Among 11 crystals that contain aluminium, the aim is to find one with a bulk modulus of 153 GPa, within 5 GPa. The bulk modulus is calculated with PBE in VASP, one candidate at a time.

The table below lists the volume per atom for each candidate. These values come from earlier calculations.

```
candidate           volume per atom (Å³)
YSc2AlN4 (Cmmm)                    11.57
AlGa2B3P3N3 (P31m)                 11.89
Al2NiCu (P4/mmm)                   12.68
AlInAsP (Pmm2)                     24.84
AlCoCu (I4mm)                      11.98
AlGaIn4Sb6 (P3m1)                  34.36
AlGa2In2P5 (R3m)                   23.02
Al6Sb3As2P (P31m)                  26.27
AlGaPN (Pmm2)                      15.51
AlSnAsSe (P4/mmm)                  23.03
AlGaBiSb (R3m)                     31.71
```

For crystals that contain aluminium, the bulk modulus has mostly decreased as the volume per atom increased in earlier results. The choice of the next candidate follows this pattern.

The search starts with AlSnAsSe, which gives 62 GPa. This result is too low. A crystal with a smaller volume per atom is taken next. This is AlGa2B3P3N3, with a volume per atom of 11.89 Å³, and it gives 158 GPa. This is the crystal that was looked for. No further candidate needs to be examined.